Target refractive index at 193 nm: a search among crystals of four elements

Among 12 crystals of four elements, we look for one whose refractive index at 193 nm lies within 0.06 of 1.31. The calculations use GPAW 26.7.0 at the PBEsol level, one candidate at a time.

The band gap of each candidate is known from earlier calculations and is listed below.

| candidate | band gap (eV) |
|---|---|
| CaMg2BiN (P4/mmm) | 0.00 |
| CdCu2SiTe4 (I-42m) | 0.39 |
| In3SbAsP (Pm) | 0.00 |
| CaMg2AsN (P4/mmm) | 0.00 |
| Mg2InAgS4 (I-42m) | 1.62 |
| ZnIn2SnSb4 (I-42m) | 0.00 |
| Mg4ZnHgO6 (P-3m1) | 1.22 |
| Cu2HgSnSe4 (I-42m) | 0.00 |
| BaSrAs2O6 (Cm) | 0.89 |
| CuCSN (P6_3mc) | 1.89 |
| VMnGaNi (F-43m) | 0.00 |
| K3NaH4S4 (P1) | 3.00 |

Earlier results for crystals of four elements show that those with a larger band gap mostly have a higher refractive index at 193 nm, and this guides the choice of the next candidate.

1. The calculation for Mg4ZnHgO6, the first candidate, yields a refractive index at 193 nm of 2.08.
2. As the value exceeds the target, a crystal with a smaller band gap is chosen next. This is CaMg2BiN, at 0.00 eV, and the result is 1.28.

As this falls within the tolerance, the search ends with this crystal after two runs.